## Which biaxial strain in the (010) plane gives SrTiO3 (Amm2) the wanted volume per atom

The question here is which biaxial strain in the (010) plane brings the volume per atom of SrTiO3 (Amm2) to 12.720 Å³, within 0.040 Å³. I ran MACE-MPA-0 in MACE to find it. The available runs cover -2, -1, 0, +1 and +2 % and nothing in between.

The first run, at 0 %, gives 12.366 Å³.

With the value too low, I used what is known from physics: stretching a crystal usually gives it more volume. That pointed me to +2 %, and the run gave 12.746 Å³.

That is close enough, so no further runs were needed.